## Solution sheet: biaxial strain in the (001) plane and the density of RbFeF4 (P4/mmm)

We look for the biaxial strain in the (001) plane that brings the density of RbFeF4 (P4/mmm) to 3.425 g/cm³. A deviation of 0.008 g/cm³ is allowed. The method is PET-OMat-S, in UPET. The choice of setting is limited to 0, +1, +2 and +3 %.

The first run is at +3 %. It gives 3.375 g/cm³. At this point the value is too low. The next setting follows from a known fact: stretching a crystal usually lowers its density. So we take +1 %. This gives 3.480 g/cm³. From the last two runs, a straight line puts the target at about +2.0 %. The nearest setting is +2 %. There we get 3.427 g/cm³. This is within the tolerance of the target value. We stop here after three runs.

All runs described above are listed here in order.

| strain (%) | density (g/cm³) |
|---|---|
| 3 | 3.375 |
| 1 | 3.480 |
| 2 | 3.427 |